## The mean nearest-neighbour distance of crystals of space group P6_3mc: a search for a target value

Calculations with r2SCAN+D3(BJ) in GPAW 26.7.0 are used to identify which of 11 crystals of space group P6_3mc reaches a mean nearest-neighbour distance of 2.45 Å, within 0.02 Å, by taking the candidates one at a time.

For each candidate, the mean atomic mass is known in advance, as shown in the following table.

| candidate | mean atomic mass (u) |
|---|---|
| SnTeSe | 108 |
| CdI2 | 122 |
| WTeS | 114 |
| TiSeS | 53 |
| ZrSeS | 67 |
| ZrTeSe | 99 |
| SnTeS | 93 |
| PbI2 | 154 |
| TiS2 | 37 |
| WTeSe | 130 |
| GaSe | 74 |

Since earlier results for crystals of space group P6_3mc show that a higher mean atomic mass mostly goes with a larger mean nearest-neighbour distance, the mean atomic mass of each candidate serves as a guide in choosing which one to try. For the first candidate, TiS2, the mean nearest-neighbour distance is found to be 2.42 Å. That result is too low, so a crystal with a higher mean atomic mass comes next: TiSeS, whose mean atomic mass is 53 u. It gives 2.46 Å. This crystal is therefore the one the search was looking for.